**Tuning the band gap of LuSc3Al2Ga2O12 (R3) by strain along [0001] under uniaxial stress**

The aim is to find the strain along [0001] under uniaxial stress at which the band gap of LuSc3Al2Ga2O12 (R3) reaches 4.184 eV, within 0.010 eV. Calculations with PBEsol in VASP 6.6.1 are used to answer this. The crystal structures were relaxed beforehand with PBE. Because the runs were restricted to -1.2, 0, +1.2 and +2.4 %, intermediate settings are not considered here.

Starting at +2.4 %, the calculation returns 4.075 eV. Because the opening run at the extreme end of the range already produced a value below the target, the search could move in one direction only. At +1.2 % the result was 4.180 eV. In total two runs were needed, as this result falls within the tolerance.